We sought the biaxial strain in the (100) plane at which the refractive index at 589 nm of Cu2SiSe3 (Cc) reaches 3.29, within 0.02, using PBEsol calculations in VASP. Runs are available at 0, +1.5, +3 and +4.5 % and at no other settings.

The first run, at 0 %, gives 3.54. Since the first run was made at an extreme setting and the value obtained was too high, the remaining settings all lie on one side. Of these, +1.5 % is the next, and it gives 3.46. A straight line through the last two runs reaches the target at about +4.7 %. The nearest available setting is +4.5 %, which gives 3.17. From the last two runs, a linear estimate puts the target at approximately +3.3 %. At +3 %, the closest available setting, the value is 3.30. With the target of 3.29 now matched within the tolerance, the search ends after four runs.